# Finding a wanted maximum zone-centre phonon frequency without LO shift among crystals that contain gallium

We search 11 crystals that contain gallium for one with a maximum zone-centre phonon frequency without LO shift of 162 cm⁻¹, within 20 cm⁻¹. Each candidate is calculated in turn with MACE-MPA-0 in MACE.

We already know the mean atomic mass of all candidates. It is listed here.

```
candidate	mean atomic mass (u)
Y2Ga3N5 (I4/mmm)	45.7
GaCuO2 (P-6m2)	41.3
GaFe2B2 (Cmmm)	40.6
DyGaO3 (R3c)	56.0
AlGa7As7P (Cm)	66.9
Y2GaTlO6 (R3)	54.8
GaIn4Sb3As2 (R3m)	104.4
AlGaBAs3 (C222_1)	55.4
Cs2LiGaI6 (P4/mmm)	110.4
Li2GaInO4 (C2/m)	32.8
AlGaAsP (Pmm2)	50.7
```

Earlier work on crystals that contain gallium shows that their maximum zone-centre phonon frequencies without LO shift mostly fall as their mean atomic masses grow, so the mean atomic mass of a candidate is a fair guide to its maximum zone-centre phonon frequency without LO shift.

The search begins with Li2GaInO4. Its calculated maximum zone-centre phonon frequency without LO shift is 541 cm⁻¹.

This is too high, so we go to a crystal with a higher mean atomic mass: DyGaO3, whose mean atomic mass is 56.0 u. It gives 643 cm⁻¹.

This goes against the rule of thumb, since DyGaO3 moved away from the target. The mean atomic mass is clearly not the only factor, and the search goes on. Since the value is too high, we move to Cs2LiGaI6, which has a higher mean atomic mass (110.4 u). The result is 166 cm⁻¹.

The search ends here, since this crystal is the one sought.